Which of 17 crystals that contain silicon has a density of 6.9 g/cm³, within 0.2 g/cm³? The density is calculated for one candidate at a time with PBEsol in VASP.

The mean atomic mass of each candidate is already known:

| candidate | mean atomic mass (u) |
|---|---|
| ZrHf2Si2GeN8 (C2) | 49.22 |
| EuRh2Si2 (I4/mmm) | 82.79 |
| Ag2HgSiTe2SeO (Cm) | 99.32 |
| MgSiSb2 (R3m) | 73.98 |
| Ti2SiGe (Cmmm) | 49.11 |
| Si3Pb3N8 (Pm) | 58.42 |
| TaPt7Si8 (Pm) | 110.70 |
| Si6Ge2Sn3C (P3) | 56.83 |
| WSiO4 (I4_1md) | 45.99 |
| Si2GeSnSe8 (P2) | 73.27 |
| Si6C (R3m) | 25.79 |
| Zr3SiO8 (Amm2) | 35.81 |
| ZrTiSi4 (P-1) | 41.91 |
| V4Co4Si3Ge (P-43m) | 49.70 |
| SiGe3O8 (C2) | 31.16 |
| HfWSi4 (F222) | 79.11 |
| LuYSi2O7 (C2/m) | 39.28 |

The choice is guided by earlier results for crystals that contain silicon, in which the density is mostly higher where the mean atomic mass is higher.

1. For ZrTiSi4, the first candidate, the density comes out as 4.6 g/cm³.
2. To raise the result, Si3Pb3N8, with a higher mean atomic mass of 58.42 u, is calculated next: 7.0 g/cm³.

It is thus the crystal sought, found after two runs.